To find the biaxial strain in the (100) plane that brings the volume per atom of Hf2Rh (I4/mcm) to 18.886 Å³ (within 0.010 Å³), a series of PBEsol calculations was run in GPAW 26.7.0. Runs are available only at -1, 0, +1 and +2 %.

The first run, at 0 %, gives 18.976 Å³.

Current result: too high. It is known that stretching a crystal usually gives it more volume. That points to -1 %, which gives 18.892 Å³.

That is within tolerance of the target, so the search stops here.